This workflow searches 10 crystals of space group R-3m that contain nitrogen for one whose Debye temperature equals 690.7 K to within 10.0 K, calculating candidates one after another with PBE in the unnamed code. Already known for every candidate, the mean atomic mass is given in the following table.

| candidate | mean atomic mass (u) |
|---|---|
| Sc3GaN4 | 33 |
| Zr3Hf2N5 | 70 |
| HfGeN2 | 70 |
| Ga3In2N5 | 51 |
| Si3Ge3N8 | 30 |
| Sc2CN | 29 |
| Sc3AlN4 | 27 |
| YSc4N5 | 34 |
| Sc3InN4 | 38 |
| Sc4AlN5 | 28 |

In earlier results for crystals of space group R-3m that contain nitrogen, crystals whose mean atomic mass is higher mostly have a Debye temperature that is lower, which serves as a guide for the selection.

Beginning with YSc4N5, the workflow obtains a Debye temperature of 793.4 K. This is too high, so the next candidate should have a higher mean atomic mass. The choice is Ga3In2N5, whose mean atomic mass is 51 u, and it gives 524.1 K. From the last two points, a linear estimate suggests a mean atomic mass of roughly 40 u. The candidate nearest to this is Sc3InN4, with 38 u, and its result is 694.0 K. This crystal satisfies the target within the tolerance, which ends the search after three runs.